Which of 14 crystals that contain oxygen has a transverse speed of sound of 3.448 km/s within 0.100 km/s? To answer this, candidates were calculated one after another using PBEsol as implemented in VASP 6.6.1.

The table below lists the candidates together with their mean atomic mass, which is known in advance.

```
candidate  structure  mean atomic mass (u)
YTaGe2O8         I-4                  45.3
BaCaSn2O6      Fm-3m                  51.1
LuScP2O8       I-4m2                  34.2
CaHf2PbO6     P4/mmm                  70.0
Cs2AgAuO2       Fmmm                 100.4
TiSi2SnO8       Pmmm                  29.2
MgCdO2          Pmmn                  42.2
MgZrTiO5      Cmc2_1                  30.4
Sr2WO4        I4/mmm                  60.4
Hf2N2O        I4/mmm                  80.2
Cd2GeO4        I-42d                  51.6
Sr2TiSnO6      Fm-3m                  43.8
TiSnPb2O6       P4mm                  67.7
Mg4TiSiO8       P3m1                  21.5
```

For crystals that contain oxygen, earlier calculations indicate that the transverse speed of sound is mostly lower where the mean atomic mass is higher. This relation informed the order in which candidates were examined.

The first candidate is Hf2N2O, for which the transverse speed of sound comes out at 2.362 km/s. As the result falls short of the target, we turned to Sr2WO4, whose mean atomic mass is lower (60.4 u). The calculated value is 3.155 km/s. Joining the last two points by a straight line suggests a mean atomic mass of roughly 53.1 u. We therefore calculated Cd2GeO4 (51.6 u), the closest of those left, obtaining 1.763 km/s. The calculation for Cd2GeO4 runs counter to the rule of thumb, indicating that factors other than the mean atomic mass also play a role. Being below the target, this result points to a lower mean atomic mass. TiSi2SnO8, with 29.2 u, was therefore calculated next and gives 5.025 km/s. From the last two results, a linear estimate gives a mean atomic mass of approximately 40.0 u. Among the candidates not yet calculated, MgCdO2 (42.2 u) is nearest, and its value is 3.399 km/s. This crystal meets the requirement, and no further candidates were examined.